Screening crystals of space group Pm that contain oxygen for a wanted band gap

We are looking among 8 crystals of space group Pm that contain oxygen for one with a band gap of 1.800 eV, to within 0.040 eV. Each candidate is calculated separately with revPBE in SIESTA. The crystal structures were relaxed beforehand with PBEsol, not with the method used for these values.

The candidates and their known mean atomic mass are listed in the table below.

```
candidate    mean atomic mass (u)
Hf2TiWO8                     59.7
TaNbBi2O8                    68.3
ZrHfSnPb3O9                  76.9
HfTiSiGeO8                   37.9
HfSiGe2O8                    40.0
ZrTi2Pb3O9                   63.5
CdPbS2O6                     48.0
HfTi2SiO8                    35.9
```

For crystals of space group Pm that contain oxygen, earlier results show a band gap that is mostly larger where the mean atomic mass is higher. We let this guide which candidate to try. We begin with HfTi2SiO8 and obtain 1.749 eV. Below target, so we go to HfTiSiGeO8, whose mean atomic mass is higher at 37.9 u. Result: 1.829 eV. This is within the tolerance, so the search ends with this crystal after two runs.